**Finding the biaxial strain in the (0001) plane that gives Cd2TeSe (R3m) the wanted mean nearest-neighbour distance**

Here's the question: at which biaxial strain in the (0001) plane does the mean nearest-neighbour distance of Cd2TeSe (R3m) reach 2.681 Å, to within 0.001 Å? We answer it with PBEsol calculations in VASP. Here the choice is fixed in advance: a run is possible at -3.6, -2.4, -1.2 and 0 % and at no other setting.

First we try -3.6 %, which gives 2.653 Å. We are too low at this point. The physics helps here: stretching a crystal usually moves its atoms apart. So we move to -1.2 %, and that gives 2.671 Å. From a linear estimate based on the last two runs, the target should be near +0.1 %, so the next run is at 0 %, the nearest available, giving 2.681 Å. Here the result is inside the tolerance, and the search is done after three runs.

All the runs just described are collected below, in the order they were carried out.

```
strain (%)  mean nearest-neighbour distance (Å)
-3.6                                      2.653
-1.2                                      2.671
0                                         2.681
```